Target: an ionisation energy of 6.377 eV, within 0.050 eV. Candidates: 12 films that contain aluminium. Method: PBEsol in GPAW, one candidate per run.

Earlier calculations provide the following values of mean nearest-neighbour distance.

| candidate | crystal structure | film | mean nearest-neighbour distance (Å) |
|---|---|---|---|
| AlAs(110) | zinc blende | 10.0 Å | 2.445 |
| AlGa4As5(11-20) | R3m | 8.1 Å | 2.448 |
| GaAlSb2(11-20) | R3m | 8.7 Å | 2.644 |
| YAlO3(11-20) | R-3c | 5.3 Å | 1.916 |
| AlInSbP(11-20) | R3m | 10.7 Å | 2.469 |
| Al5Sb3As2(11-20) | – | 11 Å, As at the surface | 2.531 |
| Al2S3(10-11) | R-3c | 5.0 Å | 2.244 |
| Al3AsP2(100) | Imm2 | 3.9 Å | 2.319 |
| GaAlAs2(11-20) | R3m | 8.0 Å | 2.445 |
| Al2InP3(11-20) | P3m1 | 4.0 Å | 2.334 |
| Al6As5P(010) | Cm | 6.0 Å | 2.418 |
| AlGa2As2P(11-20) | P3m1 | 4.0 Å | 2.363 |

For films that contain aluminium, mean nearest-neighbour distance and ionisation energy mostly move in opposite directions in earlier results. A larger mean nearest-neighbour distance therefore suggests a lower ionisation energy.

We start with Al3AsP2(100). It gives 5.913 eV. Below the target, the search moves to a smaller mean nearest-neighbour distance and takes Al2S3(10-11) (2.244 Å). This gives 6.163 eV. Since this is too low, a crystal with a smaller mean nearest-neighbour distance is taken next: YAlO3(11-20), with a mean nearest-neighbour distance of 1.916 Å, which gives 6.389 eV. YAlO3(11-20) gives 6.389 eV and so meets the target of 6.377 eV after three runs.